I wanted to know at which strain along [111] under uniaxial stress the volume per atom of FeSi (P2_13) would come to 10.445 Å³, within 0.010 Å³. This was worked out with PBEsol calculations in VASP. We were able to run the calculations at -4.5, -3, -1.5 and 0 % and at no other settings.

The first run, at 0 %, gave 10.692 Å³.

At this point the value was too high. From physics, stretching a crystal usually gives it more volume. Following this, -3 % was run next and gave 10.519 Å³.

The last two runs, joined by a straight line, pointed to about -4.3 %. Since the nearest available setting was -4.5 %, the run was made there. It gave 10.438 Å³.

This was within the tolerance of the target, so the search ended.